For SrNbSeO2 (P4/mmm), the pressure is varied until the mean nearest-neighbour distance reaches 2.2458 Å within 0.0030 Å. All runs use LDA in Quantum ESPRESSO 7.5. The set of permitted settings is limited to 0, 5, 10 and 15 GPa.

The initial run is made at 0 GPa and gives 2.2942 Å.

The current value is too high. Since pressure usually brings the atoms closer together, the next run uses 10 GPa, which gives 2.2478 Å. With this result inside the tolerance, the workflow finishes after two runs.